The aim here is to find the biaxial strain in the (0001) plane at which ZnCdTe2 (P3m1) has a volume per atom of 31.36 Å³, to within 0.06 Å³, using PET-MAD-S 1.6 in UPET. The choice is restricted to the settings -1, 0, +1 and +2 %, since runs are possible at these values only.

A first calculation at +2 % yields 32.61 Å³. It is well established that stretching a crystal usually gives it more volume. With the current value too high, the sensible next choice is +1 %, and it yields 32.18 Å³. From a linear estimate based on the last two runs, the target lies at about -0.9 %. Running at -1 %, the nearest available setting, yields 31.33 Å³. This is close enough to the target of 31.36 Å³, within the tolerance, and the search ends after three runs.